We sought to identify which of 13 crystals that contain germanium has an effective hole mass of 0.591 mₑ, to within 0.070 mₑ, by calculating the effective hole mass of one candidate at a time with PBEsol in GPAW 26.7.0.

Prior calculations have established the minimum direct gap of all the candidates, and we summarise them as follows.

```
candidate              minimum direct gap (eV)
GeSn3O8 (C2/m)                            0.90
Si9Ge7 (Pm)                               0.52
AlGeP (P3m1)                              1.01
Zn2Cu4SiGeS8 (C2)                         0.90
ZnGe2SnO7 (C2)                            2.12
Ge3C5 (P-43m)                             1.59
ZrTi2GeO8 (I-4m2)                         1.79
Cd2SiGeO6 (R-3)                           1.83
Si9Ge (Cm)                                0.82
ZrPtGe (half-Heusler)                     1.85
CsGeI3 (R3m)                              0.38
NbRhGe (half-Heusler)                     0.97
TiGe2SnO6 (P4mm)                          2.46
```

The selection relied on a trend seen in earlier results for crystals that contain germanium, in which a larger minimum direct gap usually accompanies a larger effective hole mass. The initial candidate was ZrTi2GeO8, whose effective hole mass came out at 1.805 mₑ. The result lies above the target. The next candidate, Si9Ge, has a smaller minimum direct gap (0.82 eV) and gave 0.207 mₑ. A linear estimate based on the two latest results puts the target near a minimum direct gap of 1.05 eV. The nearest remaining candidate is AlGeP, with 1.01 eV, which yielded 0.159 mₑ. The calculation for AlGeP moved the result in the wrong direction, showing that other factors besides the minimum direct gap play a part. The search went on. With the result below the target, the search moved to Ge3C5, whose minimum direct gap is larger at 1.59 eV, and obtained 0.580 mₑ. This crystal thus satisfies the target of 0.591 mₑ and concludes the search.